The task in this entry is to find the biaxial strain in the (0001) plane at which the electronic permittivity of BAs (wurtzite) comes to 9.79, with a tolerance of 0.01. I use PBEsol in VASP 6.6.1. For this question I am restricted to runs at -2.4, -1.2, 0, +1.2 and +2.4 %.

I start at +2.4 % and obtain 9.88.

The first run used a setting at one end of the available range, and its result was too high. Only the settings on one side of it are left, so I run +1.2 % next. It gives 9.79.

This meets the target of 9.79 within the tolerance, so no further run is needed.